Finding the biaxial strain in the (001) plane at which Ga3AlN4 (Pm) reaches the wanted volume per atom

The task is to find the biaxial strain in the (001) plane giving Ga3AlN4 (Pm) a volume per atom of 11.28 Å³, to within 0.02 Å³. Runs are done with PBEsol in VASP 6.6.1. At present, runs can be done only at -1, 0, +1 and +2 %.

The first run, at +2 %, gives 11.45 Å³. So far the result is too high, and stretching a crystal usually gives it more volume. The search therefore moves to 0 %, giving 11.14 Å³.

By a straight line through the last two points, the target lies near +0.9 %. At +1 %, the closest available, the result is 11.29 Å³. That lies within tolerance of the target of 11.28 Å³. The search ends after three runs.